## Finding the pressure that gives GaAl3N4 (P-43m) a chosen volume per atom

The question here is which pressure sets the volume per atom of GaAl3N4 (P-43m) to 10.239 Å³, within 0.040 Å³, and we answer it with PBEsol calculations in VASP. Only the settings 0, 5, 10 and 20 GPa are open to calculation.

The search begins at 5 GPa, where the result is 10.444 Å³. The value so far is too high. Since pressure lowers the volume per atom, the next run moves to 10 GPa, which gives 10.217 Å³. This is close enough to the target of 10.239 Å³, which ends the search after two runs. For exactly 10.239 Å³, interpolation between the runs suggests about 9.52 GPa.